**The basal-plane product of resistivity and mean free path of Be (hcp) as a function of the pressure**

We seek the pressure at which Be (hcp) has a basal-plane product of resistivity and mean free path of 16.30 ×10⁻¹⁶ Ω m². A deviation of 0.04 ×10⁻¹⁶ Ω m² is accepted. The basal-plane product of resistivity and mean free path is calculated with r2SCAN+rVV10, using VASP. Calculations are available only at the following settings: 0, 4, 8, 12 and 16 GPa.

The search starts at 0 GPa, which gives 16.68 ×10⁻¹⁶ Ω m². The value from the first run is too high. That run used the outermost setting, so nothing lies further in that direction. We therefore turn to 8 GPa, and obtain 16.32 ×10⁻¹⁶ Ω m². The result is close enough to 16.30 ×10⁻¹⁶ Ω m². The search is complete after two runs.